# Crystals with the fcc structure selected by their Young's modulus

Among 10 crystals with the fcc structure, we search for one whose Young's modulus equals 84.4 GPa to within 20.0 GPa. Each candidate is calculated in turn with PBEsol in GPAW. Earlier calculations provide the volume per atom for all of the candidates, summarised in the table that follows.

```
candidate,volume per atom (Å³)
Sr,51.997
Ir,14.025
Lu,27.138
Y,30.768
Ba,58.894
Rh,13.619
Cs,109.556
Cu,11.392
Hf,21.690
Sn,26.427
```

Earlier results for crystals with the fcc structure show that those with a larger volume per atom mostly have a lower Young's modulus. This trend guides the choice among the candidates.

1. For Sr, the first candidate, the calculated Young's modulus is 16.6 GPa.
2. That falls short of the target, which points to a smaller volume per atom. The next candidate is Y (30.768 Å³), and it yields 62.6 GPa.
3. From a linear estimate based on the last two results, the target should lie at a volume per atom near 20.707 Å³. The nearest remaining candidate, Hf at 21.690 Å³, gives 124.6 GPa.
4. The last two results, joined by a straight line, point to a volume per atom of about 27.576 Å³. We take Lu, whose volume per atom of 27.138 Å³ is closest, and obtain 74.2 GPa.

Since this result falls within the tolerance, this is the crystal that was sought, found after four runs.